I am searching 12 crystals of two elements for a density of 9.18 g/cm³, within 0.30 g/cm³, calculating one candidate at a time with MACE-MPA-0 in MACE 0.3.16. The mean atomic mass is already known for every candidate and is listed below.

```
candidate	mean atomic mass (u)
Si7Ge (P3m1)	33.65
TiB2 (I4_1/amd)	23.16
YbC6 (P6_3/mmc)	35.02
TaAl (P4/mmm)	103.97
MgH2 (rutile)	8.77
In2Pt (antifluorite)	141.57
NbAg3 (Cu3Au type)	104.13
Mg2Cd (Cmcm)	53.67
MgCu2 (cubic Laves)	50.47
Mo2B (I4/mcm)	67.57
Al2Ir (I4_1/amd)	82.06
TiIn (CsCl type)	81.34
```

I go by a trend among crystals of two elements: a higher mean atomic mass usually comes with a higher density.

1. First run: Mg2Cd, with a density of 4.06 g/cm³.
2. That falls short, so I went to a higher mean atomic mass with NbAg3 (104.13 u): 9.34 g/cm³.

That matches 9.18 g/cm³ within tolerance, so I have my crystal.